# Search over strain along [11-20] under uniaxial stress for a target transverse strain in Al2In4Sb3As3 (P3m1)

Calculations with PET-OMat-S in UPET serve to locate the strain along [11-20] under uniaxial stress at which Al2In4Sb3As3 (P3m1) reaches a transverse strain of -0.45 %, within 0.04 %. The available settings were limited to -1.6, -0.8, +0.8 and +1.6 %.

The search begins at -1.6 %, with a result of 0.42 %. So far the result is too high, and because a crystal that is stretched in one direction usually shrinks across it, the search moves to -0.8 %. There the calculation gives 0.21 %. From a linear estimate through the last two runs, the target lies near +1.71 %, so the next run is at +1.6 %, the closest setting available. It gives -0.43 %. With this value inside the tolerance, the search stops after three runs.